Ga2TeS2 (I4_1md): adjusting strain along [100] under uniaxial stress to reach a target density

At which strain along [100] under uniaxial stress does the density of Ga2TeS2 (I4_1md) reach 4.26 g/cm³, within 0.01 g/cm³? We answer this with r2SCAN calculations in the unnamed plane-wave code. We can only run the calculations at -3, -1.5, 0, +1.5 and +3 %.

We start at 0 % and get 4.22 g/cm³.

The current value is too low. From physics, stretching a crystal usually lowers its density. That points us to -3 %, and the run gives 4.30 g/cm³.

From the last two runs, a linear estimate points to -1.5 %. Rounding to the nearest available setting, we run at -1.5 % and obtain 4.26 g/cm³.

The result matches the target within the tolerance, so we stop here.